I want the biaxial strain in the (0001) plane at which Mg2Ga3InO8 (R-3m) has a minimum direct gap of 2.61 eV, to within 0.01 eV. To find it, I run PBEsol calculations in VASP 6.6.1. I can only carry out calculations at -1.6, -0.8, 0, +0.8 and +1.6 % and at no other setting.

My first calculation is at 0 %, and the result is 2.65 eV. Too high. I need a second run to see which way to move, and at +0.8 % I obtain 2.58 eV. Since 0 % and +0.8 % are adjacent settings whose results straddle the target of 2.61 eV, and both fall outside the tolerance, no setting succeeds. I report +0.8 % as the closest, with 2.58 eV, and an interpolated estimate of about +0.46 %.